Biaxial strain in the (0001) plane required for a given mean nearest-neighbour distance in CdHgSeS (P3m1)

The biaxial strain in the (0001) plane at which CdHgSeS (P3m1) attains a mean nearest-neighbour distance of 2.5291 Å, within 0.0010 Å, is sought through calculations with Stillinger-Weber in LAMMPS. Results are available solely for -3, -2, -1 and 0 %.

A first calculation at 0 % yields 2.5522 Å.

The result is too high, and because stretching a crystal usually moves its atoms apart, the correction points toward −2 %. The run there gives 2.5379 Å.

A linear estimate places the target at about −3.2 %. The run at the nearest setting, −3 %, yields 2.5291 Å.

As this lies within the tolerance, no further runs are needed. The search took three runs.